# The mean nearest-neighbour distance of crystals of three elements: a screening

The task: among 14 crystals of three elements, find a crystal with a mean nearest-neighbour distance of 2.1805 Å, within 0.0500 Å. VASP 6.6.1 with TPSS calculates one candidate after another. Each candidate comes with a known mean atomic mass, as listed below:

<table>
<tr><th>candidate</th><th>mean atomic mass (u)</th></tr>
<tr><td>AlB5N6 (R3)</td><td>13.76</td></tr>
<tr><td>LiZnAs (half-Heusler)</td><td>49.08</td></tr>
<tr><td>Al2TeSe (P4/mmm)</td><td>65.13</td></tr>
<tr><td>AgAu3O2 (R-3m)</td><td>121.80</td></tr>
<tr><td>CaRu2Ge2 (I4/mmm)</td><td>77.50</td></tr>
<tr><td>In2TeSe (P4/mmm)</td><td>109.05</td></tr>
<tr><td>Cd2SeS (P3m1)</td><td>83.96</td></tr>
<tr><td>BaSrCl4 (P4/mmm)</td><td>61.12</td></tr>
<tr><td>Hg2SeS (P3m1)</td><td>128.05</td></tr>
<tr><td>InAlN2 (R-3m)</td><td>42.45</td></tr>
<tr><td>TaNbS8 (P422)</td><td>53.03</td></tr>
<tr><td>NaGeI3 (cubic perovskite)</td><td>95.26</td></tr>
<tr><td>ZnGeO3 (R3c)</td><td>37.20</td></tr>
<tr><td>LaLuO3 (P3m1)</td><td>72.38</td></tr>
</table>

The choice follows a trend from earlier results for crystals of three elements: those with a higher mean atomic mass mostly have a larger mean nearest-neighbour distance.

A first calculation for LiZnAs yields 2.5658 Å.

Since the value is too high, we choose AlB5N6, with a lower mean atomic mass of 13.76 u. The calculation gives 1.5975 Å.

The last two points, on a straight line, place the target near a mean atomic mass of 35.03 u. We choose ZnGeO3, whose mean atomic mass of 37.20 u comes closest, and obtain 1.9210 Å.

The result lies below the target. We therefore turn to InAlN2, whose mean atomic mass of 42.45 u is higher, and obtain 2.1499 Å.

With this result, the search has found the crystal it needs.